Elastic constant C11 of SiSn (P-6m2) as a function of biaxial strain in the (0001) plane

The biaxial strain in the (0001) plane at which the elastic constant C11 of SiSn (P-6m2) reaches 128 GPa, within 1 GPa, is sought by calculations with PBEsol in Quantum ESPRESSO 7.5. Runs are possible only at the following settings: -2.4, -1.6, -0.8 and 0 %.

The search is started at 0 %, where 119 GPa is obtained. The first run was made at one end of the available settings, and its value was too low. Only settings on one side remain, so -0.8 % was run next. It gave 124 GPa. By linear estimate, the target should be reached at about -1.44 %. The next run is therefore made at -1.6 %, which gives 125 GPa. Since the target was approached but not reached, the next run is made further on, at -2.4 %, giving 128 GPa. The tolerance is met, and the search is concluded after four runs.